Selecting from point defects in crystals that contain zirconium by substitution energy

Among 13 point defects in crystals that contain zirconium, we looked for a substitution energy of 2.1 eV, within 0.2 eV. The substitution energy was computed with SevenNet-l3i5 in SevenNet for one candidate at a time.

For each candidate, the change in volume per atom is known from earlier calculations, as shown in the following table.

| candidate | crystal structure | defect | change in volume (%) |
|---|---|---|---|
| ZrHfSi2S2 | P4mm | Sn-doped, cell of 24 atoms | 2.7 |
| ZrNbO4 | P-4m2 | F-doped, cell of 24 atoms | 0.7 |
| ZrTiPb2O6 | P4mm | N-doped, cell of 40 atoms | -0.2 |
| ZrHf3O8 | P2/m | Cl-doped, cell of 24 atoms | 4.4 |
| ZrTa4C5 | C2/m | Mo-doped, cell of 30 atoms | -0.3 |
| ZrZnNi4 | F-43m | Ti-doped, cell of 24 atoms | -1.3 |
| ZrHfGe2O8 | I-4 | Bi-doped, cell of 24 atoms | 5.9 |
| ZrHfSi2 | Amm2 | Ga-doped, cell of 24 atoms | 0.8 |
| ZrHf2Ta3N6 | P3m1 | S-doped, cell of 48 atoms | 1.5 |
| SrZrB4C4 | P4/m | Y-doped, cell of 40 atoms | -1.6 |
| ZrZnP | P-62m | As-doped, cell of 27 atoms | 1.3 |
| ZrTa6C7 | R-3m | N-doped, cell of 42 atoms | -0.3 |
| Zr3GeO8 | I-42m | Ta-doped, cell of 24 atoms | -1.0 |

The choice of candidates followed a trend from earlier results for point defects in crystals that contain zirconium. In these, the change in volume per atom and the substitution energy mostly rise together. For As-doped ZrZnP, the first candidate, the substitution energy is 0.4 eV. The result falls short of the target. Sn-doped ZrHfSi2S2, with its larger change in volume per atom of 2.7 %, gives 4.1 eV. A straight line through the last two results puts the target at a change in volume per atom of about 1.9 %. Of the remaining candidates, S-doped ZrHf2Ta3N6 comes nearest (1.5 %). It gives 2.0 eV. The result lies within the tolerance. This crystal is the one sought for a target of 2.1 eV, found after three runs.